Among 11 films that contain indium, one with a surface energy of 1.455 J/m² is sought, within 0.040 J/m². The candidates are calculated one by one with PBEsol in the unnamed plane-wave code. The table below lists the mean nearest-neighbour distance of each candidate. These values come from earlier calculations.

\begin{tabular}{lrrr}
\hline
candidate & crystal structure & film & mean nearest-neighbour distance (Å) \\
\hline
In3AsP2(11-20) & P3m1 & 4.2 Å & 2.51 \\
ScInN2(110) & P4/mmm & 6.8 Å & 2.23 \\
ScAl2InO6(010) & P2\_1/c & 5.1 Å & 1.79 \\
In2CuAgS4(100) & I-4 & 5.6 Å & 2.29 \\
In5As4P(100) & I-4 & 19.1 Å & 2.60 \\
Sc2InN3(10-10) & P-3m1 & 14.0 Å & 2.14 \\
GaIn5N6(10-10) & P31m & 15.6 Å & 2.05 \\
YSc2InN4(100) & I-4m2 & 4.6 Å & 2.17 \\
AlIn2Cu3O6(100) & C2/m & 10.1 Å & 1.88 \\
GaIn4Sb3As2(010) & Cm & 4.4 Å & 2.61 \\
AlGaIn2As4(010) & Cm & 8.3 Å & 2.49 \\
\hline
\end{tabular}

Candidates are chosen with one trend in mind. In earlier results for films that contain indium, those with a larger mean nearest-neighbour distance mostly show a lower surface energy. First, YSc2InN4(100) is calculated. It gives 1.000 J/m². The value falls short of the target. The search moves to a smaller mean nearest-neighbour distance. GaIn5N6(10-10) has 2.05 Å and gives 1.477 J/m². This crystal reaches 1.455 J/m² within the tolerance. The search stops here.